The target is a transverse speed of sound of 3.81 km/s, within 0.10 km/s. The candidates are 13 crystals that contain boron. One candidate at a time is calculated with MACE-MPA-0 in MACE. The following table shows the mean nearest-neighbour distance for each candidate. The values come from earlier calculations.

| candidate | structure | mean nearest-neighbour distance (Å) |
|---|---|---|
| GaB5Sb5As | Cm | 2.2628 |
| Ti5NiPb2B | Amm2 | 2.4709 |
| LaScB2Se6 | R-3 | 2.1431 |
| GaB2As2P | P3m1 | 2.0741 |
| B6Sb5As | Cm | 2.2273 |
| Al3B3SbP2N3 | P31m | 1.7934 |
| TiNi5Si2B | Amm2 | 2.2199 |
| B3AsP2 | Cm | 1.9929 |
| MnCo2NiB4 | Pm | 1.9577 |
| CoPtB | Ima2 | 2.1597 |
| GaInB2N4 | Pm | 1.6283 |
| Ta3V3B8 | Cm | 2.0138 |
| NaBSe2 | Amm2 | 2.1988 |

Earlier results for crystals that contain boron show a trend. Those with a larger mean nearest-neighbour distance mostly have a lower transverse speed of sound. This guides the choice of candidate. Candidate one is LaScB2Se6. The calculated value is 1.90 km/s. The result falls short. Next comes Al3B3SbP2N3, with a smaller mean nearest-neighbour distance of 1.7934 Å. The calculation gives 3.87 km/s. This result meets the target of 3.81 km/s. The search ends with this crystal.